Out of 10 crystals that contain molybdenum, which one comes to a volume per atom of 19.0 Å³, within 0.6 Å³? We check the candidates one after another with r2SCAN in the unnamed plane-wave code. Here is the known mean atomic mass for each candidate:

\begin{tabular}{lr}
\hline
candidate & mean atomic mass (u) \\
\hline
MoP (P-6m2) & 63.5 \\
Mg3MoN4 (Pmn2\_1) & 28.1 \\
MoPb (CsCl type) & 151.6 \\
MoTe2 (P-1) & 117.0 \\
MoTe2 (P2\_1/m) & 117.0 \\
MoTe2 (fluorite) & 117.0 \\
MoS2 (fluorite) & 53.4 \\
MoGe2 (I4/mmm) & 80.4 \\
MoH2 (fluorite) & 32.7 \\
MoSn (WC type) & 107.3 \\
\hline
\end{tabular}

Among crystals that contain molybdenum, a higher mean atomic mass has mostly gone together with a larger volume per atom in earlier results. That helps decide which candidate to try.

First up is MoH2, and its volume per atom is 7.1 Å³.

The value lies below the target. A crystal with a higher mean atomic mass should help, so MoSn (107.3 u) is next, giving 18.7 Å³.

This crystal fits the target of 19.0 Å³, and the search ends here.